The question was at which pressure the volume per atom of Mg2Co3Cu3C2 (P-4m2) would reach 10.910 Å³, within 0.030 Å³, and we answered it with r2SCAN calculations in VASP. Only the settings 0, 2.5, 5 and 7.5 GPa are admissible for the calculations.

The first run, at 0 GPa, gave 11.151 Å³. At this point the value was too high. We knew that pressure lowers the volume per atom, so we moved to 2.5 GPa, which gave 10.999 Å³. A straight line through the last two runs reached the target at about 4.0 GPa. The nearest setting available was 5 GPa, and it gave 10.857 Å³. We had bracketed 10.910 Å³ between the neighbouring settings 2.5 GPa and 5 GPa, but both results missed it by more than the tolerance. 5 GPa was the closer, with 10.857 Å³. If we drew a straight line between the two, it met the target at around 4.1 GPa.